We run VASP with PBE on SiC (rock salt) and change the strain along [111] under uniaxial stress until the Fermi velocity lands on 5.077 ×10⁵ m/s, within 0.010 ×10⁵ m/s. The settings we can actually compute are 0, +1.2, +2.4 and +3.6 %, and that is the full list.

We begin with 0 %, which gives 5.057 ×10⁵ m/s.
Starting at an end of the range, we get a value that is too low. That leaves one direction to search in. +1.2 % comes next and gives 5.082 ×10⁵ m/s.
This one lands close enough to 5.077 ×10⁵ m/s, inside the tolerance, and the search ends.
We can interpolate between the runs to find where exactly 5.077 ×10⁵ m/s falls: at about +0.96 %.